The aim is to identify which of 10 crystals of space group P-43m that contain nitrogen has a Debye temperature of 1424.58 K, to within 40.00 K. The Debye temperature is calculated with PBE in VASP 6.6.1, one candidate at a time. The table below gives the mean atomic mass of the candidates, known before the search begins.

```
candidate  mean atomic mass (u)
LiZnN                      28.8
In4PN3                     66.5
AlB3N4                     14.4
Ga4P3N                     48.2
Al4P3N                     26.9
AlIn3N4                    53.4
B4PN3                      14.5
InB3N4                     25.4
GaIn3N4                    58.8
Y3GaN4                     49.1
```

In selecting candidates, use is made of the observation, based on earlier results for crystals of space group P-43m that contain nitrogen, that a higher mean atomic mass is mostly associated with a lower Debye temperature.

The search begins with AlIn3N4, for which the calculation gives 443.04 K.

Since the result falls short of the target, the next candidate is chosen with a lower mean atomic mass. This is AlB3N4, with a mean atomic mass of 14.4 u, and its calculation yields 1436.05 K.

This crystal is therefore the one that was sought, and the search ends after two runs.